Crystals of space group P4/mmm: search by density

Among 10 crystals of space group P4/mmm, we look for a density of 8.311 g/cm³, within 0.100 g/cm³. One candidate at a time, SevenNet-l3i5 calculations in SevenNet give the density.

The table lists the mean atomic mass of each candidate, which is already known.

| candidate | mean atomic mass (u) |
|---|---|
| Al2CoNi | 43 |
| NaEuTl2 | 146 |
| LaTa2AgO7 | 66 |
| Sr2TaRuO6 | 55 |
| DyBi2IO4 | 96 |
| CaHfSO2 | 57 |
| SrHfTi2O6 | 46 |
| Al2Ni9Ge | 55 |
| HfTiCN | 63 |
| ZrSnPb2O6 | 72 |

Among crystals of space group P4/mmm, a higher mean atomic mass mostly goes with a higher density, according to earlier results. This guides which candidate we try.

First comes LaTa2AgO7, with a result of 7.141 g/cm³. Since the value is too low, we try ZrSnPb2O6, which has a higher mean atomic mass (72 u). It gives 8.274 g/cm³. The search therefore ends with this crystal as the one we are looking for.